Finding the strain along [0001] under uniaxial stress that gives AlGa3P4 (P3m1) the wanted volume per atom

At which strain along [0001] under uniaxial stress does the volume per atom of AlGa3P4 (P3m1) come to 20.38 Å³, within 0.03 Å³? Calculations with rSCAN in GPAW 26.7.0 answer this. Only the settings -2, -1, 0, +1 and +2 % can be used for the calculations.

We start at 0 %, which gives 20.53 Å³. With the result too high, the choice of the next setting follows from the fact that stretching a crystal usually gives it more volume. Running -2 % gives 20.27 Å³. A linear estimate from the last two runs puts the target at about -1.2 %. We run the nearest available setting, -1 %, and get 20.40 Å³. This is within the tolerance, so the search ends here after three runs.